Finding the biaxial strain in its plane at which GaTe (single layer) reaches a target electron affinity

The question: at which biaxial strain in its plane does the electron affinity of GaTe (single layer) reach 4.068 eV, within 0.008 eV? We answer it with LDA calculations in GPAW. Runs are possible only at -2.4, -1.2, 0, +1.2 and +2.4 %.

The first run is at +1.2 %. It gives 4.019 eV. The value is too low. We do not yet know the direction, so we try +2.4 %. This gives 4.066 eV. That is close enough to 4.068 eV. We stop here.